Among 8 crystals that contain osmium, one with a volume per atom of 13.8 Å³ (tolerance 0.2 Å³) is sought. Each candidate is calculated in turn with PBEsol in the unnamed plane-wave code. The mean atomic mass, already known, is listed for each candidate:

| candidate | mean atomic mass (u) |
|---|---|
| Tl2OsBr6 (Fm-3m) | 120 |
| MnCoOsSi (F-43m) | 83 |
| Ba3ZrOsO7 (I4mm) | 67 |
| LiOsPb2O6 (Fm-3m) | 71 |
| ZrOs (CsCl type) | 141 |
| Sr3ZrOsO7 (I4mm) | 55 |
| HfOsSi (P-62m) | 132 |
| Ca3ZrOsO7 (I4mm) | 43 |

Among crystals that contain osmium, a higher mean atomic mass has mostly gone with a larger volume per atom in earlier results, and the choice follows this.

1. For Tl2OsBr6, tried first, the volume per atom comes out at 28.6 Å³.
2. Too high. Next is Ca3ZrOsO7, whose mean atomic mass is lower (43 u). Result: 13.0 Å³.
3. The last two results, joined by a straight line, point to a mean atomic mass near 47 u. Sr3ZrOsO7, at 55 u, comes nearest and gives 13.8 Å³.

So this crystal is the one sought.